The aim was to find the biaxial strain in the (001) plane at which the density of SiGe3O8 (P2) reached 5.637 g/cm³ within 0.007 g/cm³. This was determined from rigid-ion Morse calculations in LAMMPS. The grid of settings comprised -1, -0.5, 0, +0.5 and +1 % only.

A first calculation was made at 0 % and gave 5.670 g/cm³. The result was too high. It is known that stretching a crystal usually lowers its density. The search therefore moved to +1 %, and this run gave 5.600 g/cm³. The straight line through the previous two runs crossed the target at about +0.47 %. At +0.5 %, the setting nearest to this, the value was 5.635 g/cm³. With this result inside the tolerance, the search ended.

All runs described above are listed in the table below in the order in which they were performed.

| strain (%) | density (g/cm³) |
|---|---|
| 0 | 5.670 |
| 1 | 5.600 |
| 0.5 | 5.635 |